Out of 10 crystals of space group Fm-3m, we want the one with an effective hole mass of 1.13 mₑ, within 0.03 mₑ. Calculations use PBEsol in VASP and treat one candidate at a time. From earlier calculations we have the following values of band gap for the candidates.

| candidate | band gap (eV) |
|---|---|
| Sr2HfSnO6 | 3.993 |
| Rb2KBiF6 | 4.693 |
| K2ScTlBr6 | 2.700 |
| Cs2LiSbI6 | 1.649 |
| Cs2GePbCl6 | 1.197 |
| Na2LuAgI6 | 1.925 |
| Cs2CdPbF6 | 3.557 |
| Sr2AlSbO6 | 2.179 |
| K2ScCuI6 | 1.547 |
| Ca2TaAlO6 | 3.536 |

Earlier results for crystals of space group Fm-3m show that those with a larger band gap mostly have a larger effective hole mass. We use this to decide which candidate to try next. For Cs2GePbCl6, the first crystal we calculate, the effective hole mass is 0.12 mₑ. With the value too low, the next choice is Cs2CdPbF6, which has a larger band gap of 3.557 eV and gives 0.84 mₑ. The linear estimate through the last two points is a band gap of about 4.508 eV. We calculate Rb2KBiF6, whose band gap of 4.693 eV is closest, and get 1.88 mₑ. Drawing a straight line through the last two results, we expect the target at a band gap of roughly 3.874 eV. We take Sr2HfSnO6 (3.993 eV) and obtain 1.16 mₑ. This is the crystal that meets the target of 1.13 mₑ, so the search is complete.